At which strain along [001] under uniaxial stress does the volume per atom of SiO2 (Pna2_1) reach 15.17 Å³, within 0.02 Å³? This is answered here by calculations with PBEsol in the unnamed plane-wave code. Keep in mind that runs exist only for -0.8, 0, +0.8 and +1.6 %, so the answer must be one of these settings.

At 0 %, the starting point, the result is 15.06 Å³.
Because stretching a crystal usually gives it more volume, a result that is too low tells us which side to search on. The next run uses +0.8 % and gives 15.18 Å³.
This is within the tolerance, so the search ends here.